### Tuning the band gap of Ba2TiSnO6 (P4/mmm) through the pressure

We vary the pressure for Ba2TiSnO6 (P4/mmm). The goal is a band gap of 3.737 eV, within 0.020 eV. The calculations use LAK in VASP. The crystal structures were relaxed beforehand with PBEsol. Settings in between cannot be run. The allowed settings are 0, 4, 8 and 16 GPa.

We start at 0 GPa. The result is 3.274 eV. The first run sits at one end of the available settings. Its value is too low. Settings on one side remain to be tried. Next comes 4 GPa, with a result of 3.456 eV. A linear estimate from the last two runs points to about 10.2 GPa. We take the nearest setting, 8 GPa. The result is 3.557 eV. By a straight line through the last two points, the target lies at about 15.1 GPa. We run at 16 GPa, the nearest setting. This gives 3.730 eV. The tolerance is met. The search took four runs in total.